We want the biaxial strain in the (0001) plane at which CoPtO2 (R-3m) has a volume per atom of 10.314 Å³, to within 0.030 Å³. To find it we run SCAN in VASP at several settings. Only -1.2, 0, +1.2 and +2.4 % are available as settings for a run.

We start at -1.2 % and get 9.946 Å³.

Our last value was too low, and since stretching a crystal usually gives it more volume, we know where to look next. The run at 0 % gives 10.133 Å³.

From the last two runs, a straight line predicts the target at roughly +1.2 %. The nearest setting on offer is +1.2 %. It yields 10.326 Å³.

This is close enough to the target of 10.314 Å³, and the search stops after three runs.